Finding the thickness of a film with (11-20) faces at which the minimum direct gap of Mg3HgSe2S2 (P3m1) is 2.45 eV, within 0.01 eV, took several r2SCAN calculations in VASP 6.6.1, which I describe below. The settings open to us are 4.1, 6.2, 8.3 and 10.4 Å, and no other values can be run.

The first setting was 4.1 Å, with a result of 2.96 eV.

With the first run at the very end of the range and its value too high, there was just one direction left to go. 8.3 Å came next and gave 2.45 eV.

Since this lies within the tolerance, the search was complete after two runs.